Among 8 crystals that contain molybdenum, we search for one whose volume per atom equals 14.4 Å³ to within 0.2 Å³. Each candidate is calculated in turn with MACE-MPA-0 in MACE 0.3.16.

Each candidate's mean atomic mass, known beforehand, appears in the table below.

```
candidate           mean atomic mass (u)
NbW2Mo3 (Amm2)                     124.7
Hf2TiMoO8 (Pmm2)                    52.4
FeCo3Cu3Mo (P-4m2)                  64.9
TaNbMo (P3m1)                      123.3
Mo2C (Pbcn)                         68.0
Re2MoO9 (P-3m1)                     51.0
Co2RuMo (P4/mmm)                    78.7
NiMo3 (Cu3Au type)                  86.6
```

The choice of candidates is guided by earlier results for crystals that contain molybdenum, in which a higher mean atomic mass usually came with a larger volume per atom. The search starts with Mo2C, whose volume per atom is found to be 12.4 Å³. That falls short of the target, which points to a higher mean atomic mass. The next candidate is NiMo3 (86.6 u), and it yields 14.4 Å³. Since this result falls within the tolerance, this is the crystal that was sought, found after two runs.